The aim was to find the biaxial strain in the (001) plane at which LuScTa2O8 (C2) has a minimum direct gap of 3.887 eV, to within 0.010 eV, using PBE calculations in VASP. Calculations are available only at -3, -2, -1 and 0 %, so the answer is limited to these settings.

At 0 %, the starting point, the result is 3.956 eV. With the first run at an extreme setting giving too high a value, there was only one way to go, and -2 % was run next, giving 3.912 eV.

By a linear estimate from the last two results the target lies near -3.1 %, so the next run was at -3 %, the closest available, giving 3.860 eV. No setting meets the tolerance. The target of 3.887 eV lies between the results at the neighbouring settings -3 % and -2 %, but neither is close enough. The nearest is -2 %, with 3.912 eV, and a straight line between the two results reaches the target at about -2.5 %.